We look for a crystal with a maximum zone-centre phonon frequency without LO shift of 234.9 cm⁻¹, within 20.0 cm⁻¹, among 14 crystals of space group Cm. Candidates are calculated one at a time with MACE-MPA-0, using MACE 0.3.16.

Earlier calculations give the bulk modulus of each candidate, as listed below.

| candidate | bulk modulus (GPa) |
|---|---|
| YGaN2 | 103.8 |
| Al6Sb5As | 54.8 |
| CoNiSiS4 | 70.6 |
| Al12BiSb4AsP6 | 70.3 |
| Al2InAs3 | 68.4 |
| Na3Tl2Ag3Se4 | 18.0 |
| In4Sb2AsP | 46.3 |
| TiNb2Mo5 | 253.1 |
| TaNbAl2O8 | 167.2 |
| Ga3Sn | 42.4 |
| AlIn4SbP4 | 65.7 |
| GaIn5As6 | 53.0 |
| Co2NiRuSi8 | 171.9 |
| Nb3Si4Ge2C5 | 125.6 |

Among crystals of space group Cm, a higher bulk modulus has mostly gone together with a higher maximum zone-centre phonon frequency without LO shift in earlier results, and the search uses this to choose the next candidate.

The search begins with Nb3Si4Ge2C5. Its maximum zone-centre phonon frequency without LO shift is 687.3 cm⁻¹.

That is too high. A candidate with a lower bulk modulus is needed, so Na3Tl2Ag3Se4 (18.0 GPa) comes next and gives 239.6 cm⁻¹.

This crystal meets the requirement, and the search ends here.